We have 10 crystals that contain germanium and want one with a mean nearest-neighbour distance of 1.92 Å, allowing 0.02 Å. Calculations with r2SCAN in VASP 6.6.1 are made for one candidate at a time.

For every candidate the mean atomic mass is known beforehand, and we list it below.

```
candidate,structure,mean atomic mass (u)
HfGeSn2O8,I-4m2,51.4
Pd2SiGe,P2_1,78.4
ZrNiGe,Pnma,74.2
ZrSiGe4Sn2,Pm,80.9
HfPtGe,half-Heusler,148.7
GeSn3C2,P6_3mc,75.5
Pd4SiGe,P-6,87.7
Si2Ge4SnPb,I-4,84.1
GeSiO3,Amm2,29.7
Si5Ge6Pb,Cm,65.3
```

We let earlier results for crystals that contain germanium guide the choice. In those, a higher mean atomic mass mostly came with a larger mean nearest-neighbour distance.

1. We begin with Si5Ge6Pb, for which the calculation gives 2.42 Å.
2. This is too high, so we turn to a crystal with a lower mean atomic mass: GeSiO3, whose mean atomic mass is 29.7 u. It gives 1.75 Å.
3. A straight line through the last two results puts the target at a mean atomic mass of about 38.7 u. Among the crystals left, HfGeSn2O8 comes nearest, with 51.4 u, and it gives 1.93 Å.

The search is finished, since this crystal comes close enough to 1.92 Å. It took three runs.